Controlling the mean nearest-neighbour distance of CoRu3Si4 (Pm) with the pressure: a worked exercise

Our target is a mean nearest-neighbour distance of 2.3781 Å for CoRu3Si4 (Pm), with a tolerance of 0.0010 Å. The quantity to vary is the pressure. Calculations are done with PET-OMat-S in UPET. Runs are possible only at the settings 0, 2, 4 and 6 GPa.

The first run is at 0 GPa. It gives 2.3968 Å. We have a value that is too high. It is known that pressure usually brings the atoms closer together. That points the search toward 4 GPa. With 4 GPa we obtain 2.3838 Å. We draw a straight line through the last two results. It meets the target near 5.8 GPa. We run at 6 GPa, the closest setting, and get 2.3775 Å. That is close enough to 2.3781 Å. No further run is needed.